The target is a lattice parameter a of 4.165 Å for Zn2Cd3Se2S3 (Cm), with a tolerance of 0.006 Å. The setting varied is the share of Se replaced by Te. Each run uses PET-OMAD-S in UPET. Calculations are available only at 0, 25, 50, 75 and 100 %.

Run 1 is at 0 % and gives 4.040 Å.

The first run used an extreme setting. Its value was too low. Only settings on one side remain. The next run uses 25 %. It gives 4.076 Å.

The value moved toward the target but did not reach it. A run further on, at 50 %, gives 4.102 Å.

Further in the same direction lies 75 %. The run there gives 4.139 Å.

A linear estimate gives about 93 %. The run is made at 100 %, as close as the settings allow. The result is 4.167 Å.

This value is close enough to the target. The search is complete.